The question here is which of 12 crystals with the half-Heusler structure has a lattice parameter a of 5.61 Å, within 0.04 Å. The lattice parameter a is calculated with LDA in VASP 6.6.1, one candidate at a time.

The mean atomic mass of each candidate is already known and is listed below.

| candidate | mean atomic mass (u) |
|---|---|
| NiPdSi | 64 |
| ZnInGe | 84 |
| CeTeO | 95 |
| LiAuSb | 109 |
| CoSiC | 33 |
| GaNiAs | 68 |
| IrMoSi | 105 |
| AlCuAg | 66 |
| InCdGe | 100 |
| HfPtSn | 164 |
| LiInGe | 65 |
| ErNiSb | 116 |

Earlier results help here. Among crystals with the half-Heusler structure, those whose mean atomic mass is higher mostly have a lattice parameter a that is larger, and this guides the choice. The search opens with InCdGe, whose lattice parameter a is 6.58 Å. Being above the target, this points to a lower mean atomic mass, so we try CoSiC at 33 u. It yields 4.93 Å. From a linear estimate based on the last two candidates, a mean atomic mass of about 61 u should meet the target. The nearest remaining crystal is NiPdSi, with 64 u, and its result is 5.49 Å. The last two results, taken along a straight line, point to a mean atomic mass of about 71 u. Among those left, GaNiAs with 68 u is nearest, and it gives 5.62 Å. That settles the search: this crystal is the one that was looked for.